## Search over pressure for a wanted mean nearest-neighbour distance of SnSe2 (CdI2 type)

Calculations with LDA in CP2K 2026.2 determine the pressure that brings the mean nearest-neighbour distance of SnSe2 (CdI2 type) to 2.6685 Å within 0.0020 Å. Only the settings 0, 2, 4, 6 and 8 GPa are available for runs.

Starting at 0 GPa, the result is 2.6998 Å. The value so far is too high. Since pressure usually brings the atoms closer together, the next setting is 2 GPa, which gives 2.6884 Å. The last two runs, joined by a straight line, put the target near 5.5 GPa. At 6 GPa, the closest setting available: 2.6722 Å. Still short of the target after a step the right way. At 8 GPa, further on, the result is 2.6622 Å. Between 6 GPa and 8 GPa the result passes 2.6685 Å, but neither setting is close enough. Best available: 6 GPa, 2.6722 Å. Estimated crossing by linear interpolation: about 6.7 GPa.